### Adjustment of pressure to set the lattice parameter a of Ba2ZrTiO6 (P4/mmm)

The aim was to find the pressure at which the lattice parameter a of Ba2ZrTiO6 (P4/mmm) reached 4.05 Å, within 0.01 Å. This was answered with CHGNet 0.3.0+D3(BJ) calculations in the chgnet package. Runs were possible only at the following settings: 0, 4, 8, 12 and 16 GPa.

A first run at 4 GPa gave 4.11 Å. The result up to this point was too high, and pressure usually shortens the lattice parameters. The search therefore went on with 8 GPa, which gave 4.07 Å. Still short of the target after a step in the right direction, the search continued to 12 GPa. It gave 4.05 Å. The value lay within the tolerance, which ended the search.

All runs described above are listed below in the order in which they were made.

| pressure (GPa) | a (Å) |
|---|---|
| 4 | 4.11 |
| 8 | 4.07 |
| 12 | 4.05 |